Which of 9 films with (11-20) faces that contain bismuth has a surface energy of 0.80 J/m², within 0.03 J/m²? The surface energy is calculated with r2SCAN in the unnamed code for one candidate at a time. For each candidate, earlier calculations give the mean nearest-neighbour distance shown in the table.

| candidate | crystal structure | film | mean nearest-neighbour distance (Å) |
|---|---|---|---|
| TiAlBi2O6(11-20) | R-3 | 8.3 Å | 1.94 |
| Hf4BiAsP2(11-20) | P-6m2 | 3.7 Å | 2.59 |
| NaBiS2(11-20) | R-3m | 12.2 Å | 2.66 |
| BaAgBi(11-20) | P6_3/mmc | 4.9 Å | 2.98 |
| CuBi(11-20) | NiAs type | 11.1 Å | 2.66 |
| NiBi(11-20) | NiAs type | 8.2 Å | 2.60 |
| InBiO3(11-20) | R3c | 8.8 Å | 2.11 |
| AlGaBi2(11-20) | P3m1 | 11.2 Å | 2.73 |
| AgBiAsI(11-20) | R3m | 6.2 Å | 2.74 |

Among films with (11-20) faces that contain bismuth, a larger mean nearest-neighbour distance has mostly gone with a lower surface energy in earlier results, and this guides the search.

The first candidate is Hf4BiAsP2(11-20), and its surface energy comes out as 1.13 J/m².

Too high a result calls for a larger mean nearest-neighbour distance, and BaAgBi(11-20), with 2.98 Å, gives 0.60 J/m².

Taking a straight line through the last two results, a mean nearest-neighbour distance of about 2.83 Å should meet the target. This makes AgBiAsI(11-20), at 2.74 Å, the next choice, and it gives 0.33 J/m².

Against expectation, AgBiAsI(11-20) led away from the target, so factors besides the mean nearest-neighbour distance matter. The search continues nonetheless. Since the result is too low, the next candidate has a smaller mean nearest-neighbour distance. This is NiBi(11-20), at 2.60 Å, and it gives 0.81 J/m².

The crystal thus meets the target within the tolerance, and the search ended.